At what biaxial strain in the (0001) plane does the density of Al2PN (P3m1) reach 2.767 g/cm³, within 0.007 g/cm³? Calculations with PBEsol in VASP answer the question. Runs were possible at a fixed set of values, namely -2, -1, 0, +1 and +2 %.

A first run at 0 % returns 2.749 g/cm³. The result is too low. Basic physics says that stretching a crystal usually lowers its density. This makes −2 % the sensible next setting. It returns 2.826 g/cm³. The target is caught between −2 % and 0 %. So we run at −1 %, inside that range. It yields 2.783 g/cm³. Here the search comes up empty. The target of 2.767 g/cm³ falls between the results of the neighbouring settings −1 % and 0 %. Neither one is close enough. −1 % comes nearest, with 2.783 g/cm³. Interpolating in a straight line suggests the target would be reached at about −0.5 %.